Calculations with SevenNet-0, performed in SevenNet, are used to locate the strain along [0001] under uniaxial stress at which Nb2WCN2 (P3m1) has a volume per atom of 11.200 Å³, within 0.008 Å³. Calculations are available only at the following settings: -1.6, -0.8, 0, +0.8 and +1.6 %.

At 0 %, the starting point, the calculation returns 11.122 Å³.

It is well established that stretching a crystal usually gives it more volume. As the current result was too low, the setting +0.8 % was the sensible next choice, and it returned 11.163 Å³.

A straight line through the previous two results meets the target at approximately +1.52 %. Running at the nearest available setting, +1.6 %, gives 11.205 Å³.

With 11.205 Å³ at +1.6 %, the target of 11.200 Å³ is reached, and three runs have been made in total.

The following table summarises each of these runs in turn, from the first to the last.

\begin{tabular}{lr}
\hline
strain (\%) & volume per atom (Å³) \\
\hline
0 & 11.122 \\
0.8 & 11.163 \\
1.6 & 11.205 \\
\hline
\end{tabular}